We now ask at which pressure the maximum zone-centre phonon frequency without LO shift of Al2Ru (I4/mmm) reaches 468.77 cm⁻¹, to within 2.00 cm⁻¹, and we answer this with calculations using PBEsol in SIESTA 5.4.2. In answering this, we are restricted to the settings at which a run can be made, namely 0, 4, 8 and 12 GPa.

We begin at 0 GPa, where the calculation yields 455.13 cm⁻¹. A value that is too low at an end of the range tells us which way to go, since settings exist on one side only. The next step is 4 GPa, and this run gives 468.31 cm⁻¹. That falls within the tolerance, so no further runs are needed, and the search is complete after two runs.